The aim is to find the biaxial strain in the (111) plane at which the density of Ge (diamond) reaches 5.16 g/cm³, within 0.01 g/cm³. Calculations with PBEsol in VASP are used. Results can be obtained for -0.75, 0, +0.75 and +1.5 %, but not for intermediate or other settings.

At 0 %, the first run yields 5.29 g/cm³.

The result so far is too high. The search continues on the side indicated by the fact that stretching a crystal usually lowers its density, with +1.5 % giving 5.16 g/cm³.

The result is within tolerance, which ends the search after two runs.